A prescribed density for AlGaO3 (R-3) and the biaxial strain in the (10-10) plane required to reach it

For AlGaO3 (R-3), the biaxial strain in the (10-10) plane is sought at which the density amounts to 4.97 g/cm³, with a tolerance of 0.02 g/cm³. Calculations with PBE in VASP serve to find it. The settings open to calculation are restricted to -2.4, -1.2, 0, +1.2 and +2.4 %.

At 0 %, the first run yields 5.10 g/cm³. The value obtained so far is too high. Since stretching a crystal usually lowers its density, the next run is made at +2.4 %, which gives 4.94 g/cm³.

As the target lies between the results for 0 % and +2.4 %, the setting +1.2 % is taken in between, where 5.02 g/cm³ is obtained. The target of 4.97 g/cm³ lies between the results for the neighbouring settings +1.2 % and +2.4 %, but neither result falls within the tolerance. The closest is obtained at +2.4 %, with 4.94 g/cm³. A linear interpolation between the two results reaches the target at about +2.0 %.